## Setting the pressure so that CsInSO (Pmm2) has the required density

We seek the pressure at which CsInSO (Pmm2) has a density of 4.722 g/cm³ (tolerance 0.020 g/cm³). The density is calculated with PBE, using Quantum ESPRESSO. Calculations can only be run at the following settings: 0, 1.5, 3 and 4.5 GPa.

We start at 0 GPa and obtain 4.408 g/cm³. The current result is too low. Given that pressure raises the density, 3 GPa is the sensible next choice, and it yields 4.722 g/cm³. That is close enough to the target, so we stop here.